Target: a volume per atom of 27.914 Å³ for CsRbPtCl6 (F-43m), with a tolerance of 0.600 Å³. We vary the pressure and calculate each case with PET-MAD-S 1.6 in UPET 0.3.1. The available runs are at 0, 2, 4 and 8 GPa only.

We start at 8 GPa and get 22.599 Å³. We are too low at the moment. We know that pressure lowers the volume per atom. That points to 4 GPa, which gives 24.616 Å³. Good direction, not there yet. Going further to 2 GPa gives 26.278 Å³. Drawing a line through the last two points puts the target near 0.0 GPa. We take 0 GPa, the closest option, and get 29.345 Å³. The two neighbouring settings 0 GPa and 2 GPa give results on either side of 27.914 Å³, and both are outside the tolerance. 0 GPa is the nearer of the two, with 29.345 Å³. If we connect the two results with a straight line, it meets 27.914 Å³ at about 0.9 GPa.